### Crystals of space group F-43m: search by density

This search goes through 12 crystals of space group F-43m until one reaches a density of 2.644 g/cm³ within 0.300 g/cm³. Calculations use MACE-MPA-0 in MACE, one candidate at a time. For all candidates, the mean atomic mass is known in advance:

```json
[
  {"candidate": "MgGaAgPt", "mean atomic mass (u)": 99.2},
  {"candidate": "MnCoIrSi", "mean atomic mass (u)": 83.5},
  {"candidate": "SrCaTiNbO6", "mean atomic mass (u)": 36.4},
  {"candidate": "TaCo4W", "mean atomic mass (u)": 100.1},
  {"candidate": "TaVCo4", "mean atomic mass (u)": 77.9},
  {"candidate": "BaEuHfTiO6", "mean atomic mass (u)": 61.2},
  {"candidate": "Mn2RuSi", "mean atomic mass (u)": 59.8},
  {"candidate": "CaLiNbSnO6", "mean atomic mass (u)": 35.5},
  {"candidate": "CaNdMg4", "mean atomic mass (u)": 46.9},
  {"candidate": "BaNaNbBiO6", "mean atomic mass (u)": 55.8},
  {"candidate": "Li5SbO", "mean atomic mass (u)": 24.6},
  {"candidate": "Cr4AlCuS8", "mean atomic mass (u)": 39.6}
]
```

Previous results for crystals of space group F-43m show mean atomic mass and density rising together in most cases, with a higher mean atomic mass usually paired with a higher density. This guides the selection.

1. First, SrCaTiNbO6 is calculated, giving a density of 4.755 g/cm³.
2. That is too high, so a crystal with a lower mean atomic mass comes next: Li5SbO, with a mean atomic mass of 24.6 u. It gives 2.385 g/cm³.

This is the crystal the search was looking for.